The aim was a band gap of 0.492 eV for Al2SbAs (R3m), within 0.007 eV, by varying the biaxial strain in the (0001) plane. Calculations used PBE+D3 in CP2K 2026.2. Only -1.6, -0.8, 0, +0.8 and +1.6 % are available as settings for the runs.

The run at 0 % gives 0.426 eV. Too low. The next run, at +0.8 %, shows which way to go: it gives 0.387 eV.

A straight line through the last two runs reaches the target at about −1.35 %. The nearest available setting is −1.6 %, which gives 0.493 eV. This lies within the tolerance, which ends the search after three runs.